# Finding the strain along [001] under uniaxial stress that gives TaAgW3 (Cm) a chosen volume per atom

We want the strain along [001] under uniaxial stress at which TaAgW3 (Cm) has a volume per atom of 16.43 Å³. A deviation of up to 0.01 Å³ is acceptable. The calculations use r2SCAN in VASP. Only the settings -2, -1, 0, +1 and +2 % are open to us.

We begin at +1 %. The result is 16.58 Å³. At this point the value is too high. A known fact helps here: stretching a crystal usually gives it more volume. It points the search toward 0 %. The value for 0 % is 16.51 Å³. The last two runs define a straight line. That line hits the target at roughly -1.1 %. The run at -1 %, the nearest setting, gives 16.44 Å³. The result is close enough to 16.43 Å³. The search is complete after three runs.